Among 12 crystals of space group P-4m2, one with an effective electron mass of 0.31 mₑ (tolerance 0.01 mₑ) is sought. Each candidate is calculated in turn with r2SCAN in VASP 6.6.1. The table lists the minimum direct gap of every candidate, as known from earlier calculations.

```
candidate,minimum direct gap (eV)
CdPbS2,1.691
ZrHfO4,4.926
ZnCdSe2,1.294
HgPbS2,1.241
HfTiS4,0.594
In3AgP2Se2,0.425
Cd2SeS,1.215
TiGeO4,2.757
HfSnO4,2.743
Cd6Te5S,1.069
Cd4Te3Se,1.019
GaAl3N4,3.937
```

Guide: for crystals of space group P-4m2, earlier results show a larger effective electron mass mostly where the minimum direct gap is larger.

Cd6Te5S comes first and yields 0.09 mₑ. Too low. Next is HfSnO4, whose minimum direct gap is larger (2.743 eV). Result: 0.31 mₑ. This is the crystal sought. The search took two runs.